## Screening films that contain cobalt for a target density of states at the Fermi level

This search covers 8 films that contain cobalt. The target is a density of states at the Fermi level of 0.57 states/eV per atom, within 0.03 states/eV per atom. PBEsol calculations in VASP are run for one candidate at a time. Earlier calculations provide one mean nearest-neighbour distance per candidate. The table lists these values.

```
candidate,crystal structure,film,mean nearest-neighbour distance (Å)
CoPdSi2(001),P2_1,9.2 Å,2.331
Co3Pt2(111),–,"10 Å, Pt at the surface",2.435
Co3Se4(001),C2/m,10.6 Å,2.271
Co2Ru(0001),CdI2 type,18.3 Å,2.471
Co2NiSi6(100),I4/mmm,7.5 Å,2.294
Fe2Co3(111),–,"10 Å, Fe at the surface",2.444
Co3Pd2(111),–,"10 Å, Pd at the surface",2.437
CoNiB2(100),Pmn2_1,8.9 Å,1.922
```

The choice of candidates follows a trend seen in earlier results for films that contain cobalt. In these, a larger mean nearest-neighbour distance usually comes with a higher density of states at the Fermi level. We start with CoPdSi2(001). The calculation gives 0.62 states/eV per atom. The result exceeds the target. So we choose Co2NiSi6(100), whose mean nearest-neighbour distance is smaller at 2.294 Å. Its result is 0.55 states/eV per atom. This crystal fulfils the target of 0.57 states/eV per atom. The search is complete.